Matching a wanted minimum direct gap within a set of crystals of two elements

The aim is to find, among 9 crystals of two elements, a crystal whose minimum direct gap is 3.271 eV to within 0.100 eV. Candidates are calculated one after another using PBE+rVV10L in VASP 6.6.1. The table below gives the known mean atomic mass for every candidate.

```
candidate	mean atomic mass (u)
GaN (wurtzite)	42
BN (NiAs type)	12
BP (zinc blende)	21
HfO2 (fluorite)	70
PbTe (rock salt)	167
InP (wurtzite)	73
MgI2 (CdI2 type)	93
PbSe (rock salt)	143
WS2 (R3m)	83
```

Earlier results for crystals of two elements show that those with a higher mean atomic mass mostly have a smaller minimum direct gap. This relation guides the choice of the next candidate. Calculation begins with InP, which gives 0.542 eV. Being too low, the last result points to a lower mean atomic mass. BN, with 12 u, is calculated next and gives 5.105 eV. From the last two results, a straight line indicates a mean atomic mass of roughly 37 u. GaN, whose mean atomic mass of 42 u is nearest among those left, gives 1.730 eV. Drawing a straight line through the last two points gives a mean atomic mass of approximately 28 u. Among the candidates not yet calculated, BP (21 u) is nearest, and it gives 3.393 eV. The search is concluded without success. On the evidence so far, and following the rule that directed the search, a mean atomic mass between 21 u and 42 u would be required. No candidate yet untried lies in that interval. The result nearest to it was 3.393 eV, obtained for BP.